# Density of Ir (hcp) as a function of pressure

At which pressure does the density of Ir (hcp) come to 22.636 g/cm³? The answer is found by calculations with MEAM in LAMMPS 22 Jul 2025. A deviation of up to 0.060 g/cm³ is accepted. Calculations are restricted to the settings 0, 5, 10, 15 and 20 GPa.

The starting setting is 0 GPa. The calculated value there is 22.529 g/cm³.

The current value is too low. It is known that pressure raises the density. The search therefore moves to 5 GPa, which gives 22.825 g/cm³.

The search ends without a match. The settings 0 GPa and 5 GPa are adjacent, and their results bracket the target of 22.636 g/cm³. Neither is close enough. The nearest result is 22.529 g/cm³, from 0 GPa. Interpolating linearly between them gives about 1.8 GPa.